Which of 8 crystals of space group Cm has a maximum zone-centre phonon frequency without LO shift of 774.02 cm⁻¹, within 20.00 cm⁻¹? To answer this, candidates are calculated one after another using CHGNet 0.3.0 in the chgnet package.

The candidates and their volume per atom, as obtained in earlier calculations, are tabulated below.

| candidate | volume per atom (Å³) |
|---|---|
| MgCdCo4O6 | 12.97 |
| CdCo2O3 | 13.71 |
| Ta3VN4O4 | 13.35 |
| Ta3SbN4O4 | 13.93 |
| MgCdCu4O6 | 12.52 |
| Hf2TiMoO8 | 13.99 |
| W3MoO12 | 14.51 |
| Hf2TiNbO8 | 14.03 |

For crystals of space group Cm, previous results indicate that the maximum zone-centre phonon frequency without LO shift is mostly higher where the volume per atom is larger, and the search makes use of this.

1. The search starts with W3MoO12, which gives 978.91 cm⁻¹.
2. The result lies above the target. The next choice, Hf2TiMoO8, has a smaller volume per atom of 13.99 Å³ and gives 779.54 cm⁻¹.

With this the search is complete after two runs: this is the crystal required.